Which thickness of a film with (100) faces gives MoP2 (C2/m) a density of states near the Fermi level of 0.449 states/eV per atom, within 0.020 states/eV per atom? Calculations with PBEsol in GPAW 26.7.0 settle this. We can run the calculations only at 3.7, 7.4, 11.1 and 14.7 Å.

We start at 3.7 Å and get 0.642 states/eV per atom. We begin at the edge of the range and get a value that is too high. This leaves one direction open, so we continue with 7.4 Å and obtain 0.446 states/eV per atom. This meets the target of 0.449 states/eV per atom within the tolerance, which ends the search after two runs.